## Screening crystals that contain niobium for a set formation energy

Among 16 crystals that contain niobium, we are looking for one whose formation energy is -0.59 eV/atom, to within 0.10 eV/atom. Each candidate is calculated in turn with PBEsol in VASP. For each candidate, the volume per atom is already known from earlier calculations. The values are collected in the following table.

```
candidate     structure  volume per atom (Å³)
Sc2NbVAl4Sb4       C222                  19.0
TaNb3Ga4O16          C2                  10.6
HfTiTaNbN4         P2/m                  10.4
NbW2              P-3m1                  16.2
Nb2V2SiGe          P4mm                  14.7
LaNbO4            P-4m2                  12.3
Ta2NbN5          Cmc2_1                  12.7
Nb4CNO2            R-3m                  11.1
TiTaNb2Si4         Pmm2                  15.3
TaNb2VSe10           Pm                  26.9
SrLi2Nb2O7         Cmcm                  11.6
HfNbCN              R3m                  11.3
Ca2ScNbO6        P4/mmm                  12.8
Nb6GaPt            Pm-3                  16.8
TiTaNb2Co8         P3m1                  12.1
NbO2             I4_1/a                  11.5
```

Earlier results show that, for crystals that contain niobium, the formation energy is mostly higher where the volume per atom is larger. This is the rule we use to pick candidates.

First up is LaNbO4. Its formation energy is -2.94 eV/atom. We are too low, which points to a crystal with a larger volume per atom. With 19.0 Å³, Sc2NbVAl4Sb4 fits, and it gives -0.27 eV/atom. From a straight line through the previous two results, the target should sit at a volume per atom near 18.2 Å³. The best match left is Nb6GaPt, whose volume per atom is 16.8 Å³, and it gives -0.33 eV/atom. The value lies above the target, so we turn to NbW2, whose volume per atom of 16.2 Å³ is smaller. It comes out at -0.07 eV/atom. NbW2 did not behave as the rule of thumb suggested: its result moved away from the target. So the volume per atom is not the whole story, and we keep searching. We are too high, which points to a crystal with a smaller volume per atom. With 14.7 Å³, Nb2V2SiGe fits, and it gives -0.59 eV/atom. So this crystal is the one we were searching for, and we can stop here.